### Biaxial strain in its plane as a control of the film height in Zr3Hf2S10 (single layer)

The aim is the biaxial strain in its plane that brings the film height of Zr3Hf2S10 (single layer) to 2.970 Å within 0.008 Å. The calculations use r2SCAN in the unnamed code. Calculations are available only at -2.4, -1.2, 0, +1.2 and +2.4 %.

A first run at 0 % returns 2.893 Å. This is below the target, and a single run does not show which way to move, so a second run is made at −2.4 %. It gives 2.973 Å. With this, the search for 2.970 Å is complete after two runs. Interpolation between the runs places the exact value of 2.970 Å at about −2.31 %.